We searched 8 crystals that contain lithium for one with a density of 4.696 g/cm³ (within 0.300 g/cm³). Candidates were calculated one after another with PBEsol in Quantum ESPRESSO.

We used the known mean atomic mass of the candidates, listed here.

```
candidate   structure  mean atomic mass (u)
LiHO              R3m                   8.0
KLiSe          P4/nmm                  41.7
Li3La      Cu3Au type                  39.9
Li2FeO2         P-3m1                  20.3
LiCr4SbO8       I-4m2                  33.2
LiIn2Ir       Heusler                 107.2
LiTa2AgO6         R-3                  57.3
LiAu2       CdI2 type                 133.6
```

We used a trend from earlier results for crystals that contain lithium: those with a higher mean atomic mass mostly have a higher density. First calculated was Li3La, with a density of 2.517 g/cm³. The value was below the target. We moved to a higher mean atomic mass and took LiTa2AgO6 (57.3 u), which gave 8.372 g/cm³. A linear estimate gave about 46.4 u for the mean atomic mass. The closest candidate left was KLiSe, with 41.7 u, and it came out at 2.930 g/cm³. After three runs, the search was stopped. The earlier results and the search rule pointed to a mean atomic mass between 41.7 u and 57.3 u for a target of 4.696 g/cm³. No untried candidate lay in that interval, and the nearest value found was 2.930 g/cm³, for KLiSe.